The question is which of 13 single layers has an electron affinity within 0.1 eV of 5.5 eV. r2SCAN calculations in VASP are done for one candidate at a time. The geometries were taken from earlier relaxations with r2SCAN+D3(BJ).

The table below lists the band gap of each candidate, taken from earlier calculations.

| candidate | band gap (eV) |
|---|---|
| PtO2 | 2.0 |
| ZrNCl | 2.2 |
| HfTiSe2S2 | 0.2 |
| BiSb5Te9 | 0.9 |
| PbO | 3.1 |
| GeSn2Se6 | 0.7 |
| Ga2SeS | 2.7 |
| ZrS2 | 1.5 |
| Ga2NiS4 | 1.2 |
| HfS3 | 1.5 |
| MoSe2 | 1.6 |
| Hf3SeS5 | 1.5 |
| ScAlCl6 | 4.4 |

Earlier results for single layers show that those with a larger band gap mostly have a smaller electron affinity. This was used to guide the choice.

1. Starting with HfS3, the calculated electron affinity is 4.7 eV.
2. The result is too low, so a crystal with a smaller band gap is chosen next: GeSn2Se6, with 0.7 eV. It gives 5.5 eV.

This crystal is therefore the one that was looked for.